Screening manganese-doped crystals that contain oxygen for a target change in volume per atom

Task: find which of 11 manganese-doped crystals that contain oxygen has a change in volume per atom of 0.801 %, within 0.100 %. The change in volume per atom is calculated for one candidate at a time with MACE-MPA-0 in MACE 0.3.16.

Earlier calculations give the distance to the site's neighbours of each candidate:

```
candidate    crystal structure                                                                defect  mean distance to neighbours (Å)
Cu2O                     Pn-3m                                            Mn-doped, cell of 24 atoms                           1.9526
MgZnO2                   I-42d  Mn-doped, +0.75% biaxial strain in the (001) plane, cell of 32 atoms                           2.0696
TlW6O18                   P6mm                                            Mn-doped, cell of 25 atoms                           1.9309
LiSiNO                  Pca2_1                                            Mn-doped, cell of 32 atoms                           2.1200
ScSbO4                    Cmmm                                            Mn-doped, cell of 24 atoms                           2.0549
InGaZnO4                   R3m                                            Mn-doped, cell of 49 atoms                           2.1178
MgZn5O6                     R3                                            Mn-doped, cell of 24 atoms                           2.0824
Ba4LaRu3O12               C2/m                                            Mn-doped, cell of 40 atoms                           1.9664
ScVO4                   I4_1/a                                            Mn-doped, cell of 24 atoms                           1.8626
LaTiO3                    Pnma                                            Mn-doped, cell of 40 atoms                           2.1213
Mg2Zn3O5                  Imm2                                            Mn-doped, cell of 30 atoms                           2.0796
```

The choice is guided by earlier results for manganese-doped crystals that contain oxygen: a larger distance to the site's neighbours there mostly comes with a larger change in volume per atom. First, Mn-doped Mg2Zn3O5 is calculated. Its change in volume per atom is 1.214 %. This is too high, so the next candidate has a smaller distance to the site's neighbours: Mn-doped ScSbO4, with 2.0549 Å. It gives -1.027 %. The last two results give a linear estimate of about 2.0750 Å for the distance to the site's neighbours, so Mn-doped MgZnO2, at 2.0696 Å, is next. It gives 0.815 %. This is the crystal being looked for. The search ends after three runs.